This report tracks a search among 10 crystals of space group Cc for a band gap of 0.97 eV within 0.08 eV, using PBE+D3(BJ) in VASP 6.6.1, one candidate per run. Structures come from an earlier relaxation with PBE.

The candidates and their known mean atomic masses are listed below.

<table>
<tr><th>candidate</th><th>mean atomic mass (u)</th></tr>
<tr><td>Ga3AsP2</td><td>58</td></tr>
<tr><td>Cs3La3Si2I4</td><td>115</td></tr>
<tr><td>Cs3La3Si2Br4</td><td>99</td></tr>
<tr><td>Ga2Se3</td><td>75</td></tr>
<tr><td>Ga3P2N</td><td>48</td></tr>
<tr><td>SbPO5</td><td>33</td></tr>
<tr><td>BiPO5</td><td>46</td></tr>
<tr><td>AlAgSeS</td><td>61</td></tr>
<tr><td>AsPO5</td><td>27</td></tr>
<tr><td>SiO2</td><td>20</td></tr>
</table>

Earlier results show that for crystals of space group Cc the mean atomic mass and the band gap mostly move in opposite directions: a higher mean atomic mass, a smaller band gap. The choice follows this rule. The first calculation, for SbPO5, gives 1.38 eV. This is too high, so next is a crystal with a higher mean atomic mass: BiPO5, with 46 u. It gives 2.17 eV. BiPO5 goes against the expected trend and lands further from the target, so more than mean atomic mass matters here. The search continues. Since the value is too high, we pick Ga2Se3, whose mean atomic mass is higher at 75 u. The result is 1.00 eV. Ga2Se3 gives 1.00 eV, which meets the target of 0.97 eV. Total: three runs.